The aim of this search is to find the strain along [11-20] under uniaxial stress at which the minimum direct gap of Ca3P2 (P-3m1) reaches 1.67 eV, within 0.03 eV. Each run is an LDA calculation in FLEUR. Before these calculations, the structures had been relaxed with a different method, PBEsol. Runs are available only at the following settings: -2, -1, 0, +1 and +2 %.

At 0 %, the first calculation gives 1.56 eV. The value so far is too low, but one run gives no direction. A second run at −1 % gives 1.69 eV. The search is complete after two runs, because this value is within the tolerance. If the results are interpolated, the setting for exactly 1.67 eV comes out at about −0.85 %.